**A search over share of Ti replaced by Pb for a target lattice parameter c in Ti2AlN (P6_3/mmc)**

The question is at which share of Ti replaced by Pb the lattice parameter c of Ti2AlN (P6_3/mmc) reaches 15.33 Å, within 0.08 Å. We answer it with r2SCAN calculations in the unnamed plane-wave code. The runs can only be carried out at the following settings: 0, 2.78, 6.25 and 25 %.

At 0 %, the first calculation gives 13.61 Å.

The first run used a setting at one end of the available range, and its result came out too low. Only settings on one side are left to try, so the next run uses 2.78 %. It gives 13.73 Å.

The last step went the right way but not far enough. We go further, to 6.25 %, and obtain 13.99 Å.

Drawing a straight line through the last two results, we expect the target near 24.1 %. The closest setting we can use is 25 %. It gives 15.30 Å.

Since this value is within the tolerance, we stop here, after four runs.